Which of 17 crystals that contain arsenic has an effective electron mass of 0.170 mₑ, within 0.030 mₑ? To answer this, we run PBE calculations in VASP 6.6.1, one candidate at a time. Earlier calculations supply the minimum direct gap for all candidates, and I list them here.

```
candidate           minimum direct gap (eV)
Al4SbAs2P (P3m1)                       0.43
InHgAsS3 (Cc)                          0.96
AlAsO3 (R3m)                           4.52
Bi2AsPO8 (C2)                          3.57
Mg2AsBr (R-3m)                         0.83
Ga3In2As2P3 (Cm)                       0.46
Ga6As5P (P3m1)                         0.33
AsPO4 (Cmcm)                           1.52
Al3AsP2 (Pmm2)                         1.45
AgHgAsS3 (Cc)                          1.28
Al3SbAs2 (Cm)                          0.63
CsAu3AsCl (P3m1)                       0.83
GaAl3As4 (Pm)                          1.05
Al2Ga2InAs5 (Cm)                       0.54
Sb2As2Te5Se (Pm)                       0.38
Ga5As3P2 (I-4m2)                       0.66
Al4Ga2As4PN (C222)                     0.31
```

Earlier results for crystals that contain arsenic show that those with a larger minimum direct gap mostly have a larger effective electron mass. I use this to guide the choice.

Our first calculation treats Ga5As3P2 and gives an effective electron mass of 0.044 mₑ.

To raise the result, we look for a crystal with a larger minimum direct gap. AgHgAsS3, at 1.28 eV, gives 0.567 mₑ.

Because the result is too high, we move to a smaller minimum direct gap and choose CsAu3AsCl (0.83 eV). Its result is 0.197 mₑ.

The result for CsAu3AsCl, 0.197 mₑ, meets the target, and we stop after three runs.